The question here is at which strain along [11-20] under uniaxial stress the volume per atom of Ti2InN (P6_3/mmc) reaches 14.44 Å³, within 0.01 Å³. We answer it with SevenNet-0 calculations in SevenNet. Runs can be done at -2.25, -1.5, -0.75 and 0 %, but not at any setting in between or beyond.

At -0.75 %, the first result is 14.53 Å³. So far the value is too high. Since stretching a crystal usually gives it more volume, the next setting to try is -2.25 %, which gives 14.44 Å³. That meets the target of 14.44 Å³. The search is complete after two runs.